Searching films with (100) faces that contain tungsten for a given surface energy

Among 9 films with (100) faces that contain tungsten, one is sought whose surface energy is 2.96 J/m², within 0.07 J/m². Each candidate is calculated in turn, using MACE-MPA-0 in MACE 0.3.16. The table below lists the mean nearest-neighbour distance of each candidate. These values come from earlier calculations.

| candidate | crystal structure | film | mean nearest-neighbour distance (Å) |
|---|---|---|---|
| TiWSi2(100) | Imm2 | 6.2 Å | 2.4984 |
| WSi2(100) | I4/mmm | 8.1 Å | 2.5520 |
| TiW4(100) | C2/m | 19.2 Å | 2.7129 |
| Sr2MgWO6(100) | I4/m | 8.3 Å | 2.0205 |
| WMoB2(100) | I-4m2 | 6.2 Å | 2.0517 |
| FeCo2WP2(100) | Pmn2_1 | 7.2 Å | 2.2489 |
| W3Si4Ge2(100) | C2/m | 5.9 Å | 2.4745 |
| WMoN(100) | I-4m2 | 6.3 Å | 2.0941 |
| W4Mo(100) | C2/m | 12.9 Å | 2.6702 |

Earlier results for films with (100) faces that contain tungsten show that those with a larger mean nearest-neighbour distance mostly have a higher surface energy. This guides the choice.

The search starts with Sr2MgWO6(100). It gives 1.26 J/m².

The value is too low. So the search moves to a larger mean nearest-neighbour distance. The next candidate is W4Mo(100) (2.6702 Å), which gives 3.58 J/m².

On a straight line through the last two points, the target lies at a mean nearest-neighbour distance of about 2.4966 Å. TiWSi2(100), with 2.4984 Å, is nearest among those left. Its result is 2.08 J/m².

A straight line through the last two results puts the target at a mean nearest-neighbour distance of about 2.5992 Å. Of the candidates left, WSi2(100) comes nearest, at 2.5520 Å. It gives 2.80 J/m².

No crystal met the target. The search rule and the computed values together suggest a mean nearest-neighbour distance of 2.5520 Å to 2.6702 Å. Every untried candidate lies outside this range. In total, four runs were made. The closest result was 2.80 J/m², obtained for WSi2(100).